The aim is to establish the biaxial strain in the (100) plane for which the mean nearest-neighbour distance of Si3Ge3N8 (Pm) lies within 0.001 Å of 1.795 Å. To this end, runs at several settings were made with PBE in GPAW 26.7.0. The available settings are restricted to 0, +1, +2 and +3 %, and no intermediate values can be computed.

The initial run is made at 0 %. It gives 1.778 Å.
At this stage the result is too low. It is known that stretching a crystal usually moves its atoms apart, and the search therefore moves to +1 %, where the value is 1.784 Å.
Drawing a straight line through the two most recent results, one expects the target at roughly +2.8 %. At +3 %, the nearest setting to this, the value is 1.795 Å.
The result is thus close enough to the target, and the search is complete after three runs.